Which of 9 films with (110) faces that contain tin comes to a minimum direct gap of 0.460 eV, within 0.040 eV, was determined through successive r2SCAN calculations in VASP 6.6.1, one candidate per run. The candidates and their mean nearest-neighbour distance, as known from earlier calculations, are set out below.

| candidate | crystal structure | film | mean nearest-neighbour distance (Å) |
|---|---|---|---|
| ZrSnS4(110) | Imma | 7.7 Å | 2.4433 |
| ZnSnAs2(110) | I-42d | 6.2 Å | 2.4882 |
| SnPbTe2(110) | P4/mmm | 9.5 Å | 3.1155 |
| YAuSn(110) | half-Heusler | 4.7 Å | 2.7932 |
| Cs2SnCl6(110) | Fm-3m | 3.7 Å | 2.6851 |
| MgSnAs2(110) | I-42d | 10.8 Å | 2.5847 |
| SnSe(110) | rock salt | 8.4 Å | 2.7657 |
| SnTe(110) | rock salt | 4.5 Å | 2.9555 |
| Cd2Sn3O8(110) | C2/m | 10.9 Å | 2.0582 |

For films with (110) faces that contain tin, earlier calculations indicate that the minimum direct gap is mostly smaller where the mean nearest-neighbour distance is larger. The search made use of this.

The search begins with Cd2Sn3O8(110), which gives 1.526 eV.

The result lies above the target, and the search moves to a larger mean nearest-neighbour distance. For ZrSnS4(110) (2.4433 Å) the calculation yields 1.189 eV.

The value being too high, the search turns to Cs2SnCl6(110), which has a larger mean nearest-neighbour distance (2.6851 Å). Its calculated value is 3.684 eV.

For Cs2SnCl6(110), the value went in the opposite direction to that expected, so the mean nearest-neighbour distance alone does not determine the outcome. As the value is above the target, SnPbTe2(110) is chosen next for its larger mean nearest-neighbour distance of 3.1155 Å, and it gives 0.462 eV.

Its result meets the target of 0.460 eV within the tolerance, which identifies it as the crystal sought.